Identifying a crystal with the required band gap from among crystals of three elements

The task is to find which of 11 crystals of three elements has a band gap of 3.14 eV, to within 0.10 eV. The band gap is calculated for one candidate at a time with PBE in GPAW 26.7.0.

The table below lists the mean nearest-neighbour distance of every candidate, as obtained in earlier calculations.

| candidate | structure | mean nearest-neighbour distance (Å) |
|---|---|---|
| Ga2AsP | Pmn2_1 | 2.422 |
| CdTiO3 | R3c | 1.948 |
| MnPd2Sb | Heusler | 2.802 |
| Cs2PdI6 | I4/mmm | 3.028 |
| Ge2Se3S | C2 | 2.332 |
| LuMgZn2 | Heusler | 2.917 |
| AlBN2 | R3m | 1.650 |
| ZnCd3Te4 | P3m1 | 2.786 |
| BaHfAl4 | F-43m | 2.975 |
| Si2GeN4 | R3m | 1.864 |
| Ta2Al9W | Fmmm | 2.712 |

For crystals of three elements, previous results indicate that the band gap is mostly smaller where the mean nearest-neighbour distance is larger. The choice of the next candidate follows this trend.

Starting with CdTiO3, the band gap comes out at 2.56 eV.

The value falls short of the target. We therefore moved to AlBN2, whose mean nearest-neighbour distance is smaller at 1.650 Å, and obtained 3.17 eV.

The result lies within tolerance of the target of 3.14 eV, so the search closes with this crystal.